## The transverse speed of sound of crystals of space group P4/mmm that contain gallium and the search for a match

This search runs through 10 crystals of space group P4/mmm that contain gallium, one calculation at a time, until one has a transverse speed of sound of 2.71 km/s, within 0.06 km/s. All calculations use PBEsol in the unnamed plane-wave code.

The mean atomic mass of every candidate is already known and is listed in the table below.

```
candidate  mean atomic mass (u)
LaYGa2O6                   46.3
Al2GaCo3                   50.1
Sc2AlGa                    46.7
GaRh5P                     87.9
Y2Sc5GaN8                  36.5
YGaN2                      46.7
Ta3GaRu2                  135.8
HfZn2Ga                    94.7
NbGaCo2                    70.1
TiGa                       58.8
```

Earlier results for crystals of space group P4/mmm that contain gallium show that those with a higher mean atomic mass mostly have a lower transverse speed of sound. This trend guides the choice among the candidates.

1. Starting with TiGa, we find a transverse speed of sound of 3.43 km/s.
2. This is too high, so the next candidate should have a higher mean atomic mass: GaRh5P, with 87.9 u. It gives 2.95 km/s.
3. A linear estimate from the two latest results suggests a mean atomic mass of roughly 102.5 u. Among those not yet tried, HfZn2Ga is nearest, with 94.7 u. Its result is 2.73 km/s.

The value now falls within the accepted range around the target, so this is the crystal the search was after.